The question here is which shear strain ε_xy brings the energy above the undeformed crystal of InSb (zinc blende) to 4.8 meV/atom, within 0.2 meV/atom. We answer it with PBEsol calculations in the unnamed code. Only +0.29, +0.57, +0.86, +1.14, +1.43, +1.71 and +2 % are available as settings for the runs.

The search opens at +1.43 %, with a result of 2.4 meV/atom. Physics gives a clear hint here, since the energy rises as the crystal is deformed further. As the value so far is too low, the next step is +2 %, which yields 4.7 meV/atom. With this result inside the tolerance, the search is complete after two runs.